I looked for the share of Sr replaced by Mg at which the mean nearest-neighbour distance of SrO (rock salt) hits 2.4986 Å (tolerance 0.0200 Å), using PBEsol in VASP. Runs are only available at 0, 25, 50, 75 and 100 %.

At 0 % the result is 2.5669 Å.

The value from the first run, at the edge of the available settings, is too high. That leaves one direction only, and 25 % gives 2.4935 Å.

That meets the target: 25 % gives 2.4935 Å, against 2.4986 Å, after two runs.